The aim here is an electron mean free path at 300 K of 8.02 nm for Rh (fcc), to within 0.05 nm, by adjusting the shear strain between [110] and [001]. Each trial is a calculation with PBEsol in the unnamed code. The calculations can only be carried out at a fixed set of settings, namely 0, +2.25, +4.5 and +6.75 %.

Starting at 0 %, the calculation returns 8.44 nm.

The first run already used a setting at one end of the available range, and its result came out too high. That leaves only settings on one side to try, so the next run uses +4.5 %. It gives 8.02 nm. This result is within the tolerance, which brings the search to an end.